Goal: a mean nearest-neighbour distance of 2.1180 Å for TaAlPb2O6 (P4/mmm), within 0.0003 Å, by adjusting the biaxial strain in the (001) plane. All runs use PBE in SIESTA 5.4.2. The available settings are -1, -0.5, 0, +0.5 and +1 %. I cannot run the calculation at any other value.

At +0.5 %, the first calculation yields 2.1172 Å. So far the result has been too low. Stretching a crystal usually moves its atoms apart, which is why I chose +1 % for the next run. The result was 2.1186 Å. Neither +0.5 % nor +1 % is close enough, although the target of 2.1180 Å lies between their results and no setting sits between them. The better of the two is +1 % at 2.1186 Å. Drawing a straight line between the two results, I estimate about +0.79 %.